**Setting the lattice parameter a of NbVO4 (Imm2) through the share of O replaced by N**

The lattice parameter a of NbVO4 (Imm2) is to be brought to 3.917 Å, within 0.010 Å. The required share of O replaced by N is found by runs with PBEsol, done in the unnamed plane-wave code. Available settings: 0, 6.25, 12.5 and 25 %. No other settings can be run.

A first run at 12.5 % gives 3.848 Å.

This is too low. From one run, the direction is not known. So a second run is made at 25 %. It gives 3.736 Å.

From a linear estimate, the target is expected near 4.8 %. So 6.25 % is used, as the closest setting. The result is 3.919 Å.

The target of 3.917 Å is therefore reached within the tolerance. The search stops here.